This page records a search among 10 crystals that contain oxygen for an effective electron mass of 0.23 mₑ, within 0.02 mₑ. Each candidate is calculated in turn with LDA in CP2K 2026.2.

For reference, minimum direct gap is listed below for all candidates, taken from calculations made earlier.

```
candidate	structure	minimum direct gap (eV)
Mg4Cd3O7	Imm2	1.1
MgGaInO4	R3m	2.2
Ti2SiPbO8	P3m1	2.2
AlClO	Pmmn	6.0
Al2Ge2O7	C2/c	3.9
ZnO	zinc blende	0.6
YAsO4	I4_1/amd	4.0
AlGaO3	I4/mcm	0.7
ScGaCu2O4	P-3m1	1.7
ZrO2	I4_1/amd	4.1
```

The candidates were chosen with the help of a trend seen in earlier results for crystals that contain oxygen: where the minimum direct gap is larger, the effective electron mass is mostly larger as well.

1. A first calculation for Ti2SiPbO8 yields 0.73 mₑ.
2. The result is above the target. ZnO, whose minimum direct gap is smaller (0.6 eV), is calculated next, and 0.12 mₑ is obtained.
3. Since the value is too low, a larger minimum direct gap is looked for. ScGaCu2O4 (1.7 eV) is chosen and gives 0.47 mₑ.
4. Since the value is too high, a smaller minimum direct gap is looked for. AlGaO3 (0.7 eV) is chosen and gives 0.18 mₑ.
5. Following a straight line through the last two results, a minimum direct gap of about 0.9 eV should fit. Mg4Cd3O7, with 1.1 eV, is the nearest remaining and gives 0.23 mₑ.

With this, the sought crystal is found, and no further candidates were calculated.